Looking for the strain along a shortest lattice vector under uniaxial stress that gives WMoO6 (single layer) the wanted band gap

This search looks for the strain along a shortest lattice vector under uniaxial stress that brings the band gap of WMoO6 (single layer) to 1.24 eV (tolerance 0.01 eV). Calculations use PBE in Quantum ESPRESSO 7.5. The available settings are limited to 0, +0.5, +1 and +1.5 %, and the answer must be sought among these.

We started at 0 % and got 1.30 eV.

Since the first run already used an extreme setting and its value was too high, the search can only move one way. +0.5 % is next and gives 1.25 eV.

Close enough to 1.24 eV, so we're done.